We want to find, among 10 crystals that contain iodine, a crystal with a mean nearest-neighbour distance of 2.095 Å, allowing 0.050 Å either way. The mean nearest-neighbour distance is calculated for one candidate after another with PET-OMat-S in UPET.

Here is the mean atomic mass of each candidate, known before the search begins.

| candidate | structure | mean atomic mass (u) |
|---|---|---|
| NaI | zinc blende | 75 |
| CsRbICl | P4mm | 95 |
| Ni2PI | P-6m2 | 69 |
| K3BaSe2I | P4/mmm | 77 |
| Cd2Cu3AgI8 | C2 | 110 |
| LiH2IO | Cmcm | 30 |
| VHI | P6_3/mmc | 60 |
| Hf2ZnIN3 | P4/mmm | 84 |
| Cs4SnPb3I12 | Pm | 140 |
| Cs2SnI6 | Fm-3m | 127 |

For crystals that contain iodine, earlier results suggest that a higher mean atomic mass usually goes with a larger mean nearest-neighbour distance. This helps us decide which candidate to try.

1. We start with LiH2IO. The calculation gives 1.540 Å.
2. Too low. The next candidate should have a higher mean atomic mass, so we take VHI, at 60 u, and get 2.105 Å.

We are now close enough to the target of 2.095 Å, and this crystal is the one we wanted.